Search over biaxial strain in the (11-20) plane for a target volume per atom of GaInO3 (R3c)

The aim is to find the biaxial strain in the (11-20) plane at which GaInO3 (R3c) has a volume per atom of 10.86 Å³ to within 0.02 Å³. Each run is an LDA calculation in CP2K. Calculations are available only at -1.6, -0.8, 0, +0.8 and +1.6 %.

A first calculation at +0.8 % returns 10.96 Å³.
Because stretching a crystal usually gives it more volume, a value that is too high points to 0 % as the next setting. That run gives 10.86 Å³.
The tolerance is met, and the search concludes.